**Searching crystals that contain oxygen for a chosen mean nearest-neighbour distance**

Using PBE+U in SIESTA, we will calculate the mean nearest-neighbour distance of 12 crystals that contain oxygen one by one until we find one at 2.11 Å, allowing a deviation of 0.02 Å.

As a starting point, the known mean atomic mass of every candidate is listed in the table below.

| candidate | structure | mean atomic mass (u) |
|---|---|---|
| Ti2SnPbO6 | Fm-3m | 51.8 |
| ZrHfO4 | Cmmm | 55.6 |
| Ca2ZnCoSi4O12 | C2 | 25.4 |
| HfTiPb2O6 | P4mm | 73.7 |
| HfTiPb2O6 | Fm-3m | 73.7 |
| SrHfO3 | cubic perovskite | 62.8 |
| HfSiO4 | F-43m | 45.1 |
| MnFeS2O8 | C2/m | 25.2 |
| CuScO2 | R-3m | 35.1 |
| MnFeS2O8 | Amm2 | 25.2 |
| WSO6 | P4mm | 39.0 |
| HfTiO4 | P2/c | 48.4 |

Since earlier results for crystals that contain oxygen show that a higher mean atomic mass mostly comes with a larger mean nearest-neighbour distance, the mean atomic mass gives us a hint about where to look.

1. As a first try, HfSiO4 gives 1.69 Å.
2. Because the result is too low, we choose HfTiPb2O6 (P4mm), whose mean atomic mass of 73.7 u is higher. Its result is 2.10 Å.

This crystal matches the target, which ends the search after two runs.